### A search of crystals that contain sulfur for a prescribed isotopically pure lattice thermal conductivity at 300 K

One of 13 crystals that contain sulfur is to be identified whose isotopically pure lattice thermal conductivity at 300 K comes to 19.7 W/(m K), within 0.6 W/(m K). The candidates are calculated in turn with PBEsol in Quantum ESPRESSO 7.5. Values of the Debye temperature are available for every candidate from prior calculations. They are given in the table.

| candidate | elastic Debye temperature (K) |
|---|---|
| BPS4 (I-4) | 414 |
| BaS (rock salt) | 254 |
| Cd2SeS (P-4m2) | 198 |
| Li4SeS (P4/mmm) | 462 |
| MgS (rock salt) | 574 |
| PbS (rock salt) | 229 |
| BeSO4 (I-4) | 525 |
| ZnBeS2 (P-4m2) | 476 |
| SrS (rock salt) | 337 |
| NaNbS2 (P6_3/mmc) | 446 |
| Li8Se3S (Pm-3m) | 418 |
| RbLaS2 (R-3m) | 256 |
| CdZnS2 (P-4m2) | 274 |

The selection relies on a trend found earlier for crystals that contain sulfur: a higher Debye temperature mostly accompanies a higher isotopically pure lattice thermal conductivity at 300 K. For RbLaS2, the first candidate, the calculation gives 3.1 W/(m K). Too low a result calls for a higher Debye temperature. The candidate BeSO4, at 525 K, gives 14.6 W/(m K). The value lies below the target. Choosing a higher Debye temperature, the next candidate is MgS at 574 K, giving 19.3 W/(m K). This crystal is therefore the one sought, and the search ends.